At which biaxial strain in the (001) plane does Nb2CN (P4/mmm) reach a volume per atom of 11.059 Å³, within 0.020 Å³? We answer that by running r2SCAN calculations in the unnamed code. We can only run it at -1, -0.5, 0, +0.5 and +1 %, so those are the settings to pick from.

First try: 0 %, which gives 10.986 Å³.

The value so far is too low, and we know that stretching a crystal usually gives it more volume. That points us to +0.5 %, which gives 11.068 Å³.

This result meets the target within the tolerance, and with two runs made, we're finished.